### A crystal with a set bulk modulus, sought among crystals that contain magnesium

Using MACE-MPA-0 in MACE 0.3.16, we calculate the bulk modulus of one candidate after another from 14 crystals that contain magnesium until one comes within 4.00 GPa of 80.85 GPa. Previous calculations provide the formation energy of each candidate, and the table below gathers them together.

```
candidate,structure,formation energy (eV/atom)
Mg2AgPt,P4/mmm,-0.568
MgZn4CdO6,P2/m,-1.579
LaMg2Mn,P4/mmm,0.143
Mg2Ge2As3P,C2,-0.279
LiMgOs2O6,R32,-1.534
Mg3Sb2P4,P-43m,-0.151
MgCdSi2As2P2,P-4,-0.268
MgZnBi4O12,Pm,-1.159
Mg3Hg5SeS7,P3m1,-0.615
Mg2ZnCdSeS3,Amm2,-1.011
MgSiAs2,R-3m,-0.138
Mg2Ag5,C2/m,-0.176
Mg8TeSeS6,Pm,-1.323
MgZnSnO4,Pmc2_1,-2.011
```

Within crystals that contain magnesium, earlier calculations suggest that a higher formation energy usually comes with a lower bulk modulus. That tendency guides which candidate is tried next.

The first candidate is MgZn4CdO6, whose bulk modulus comes out as 157.10 GPa. Since the value exceeds the target, the next candidate should have a higher formation energy. This is Mg2Ge2As3P, at -0.279 eV/atom, which yields 59.24 GPa. The last two results, taken on a straight line, point to a formation energy of about -0.566 eV/atom. We therefore take Mg2AgPt, whose formation energy of -0.568 eV/atom is nearest, and obtain 78.25 GPa. That matches the target, 80.85 GPa, and the search ends here.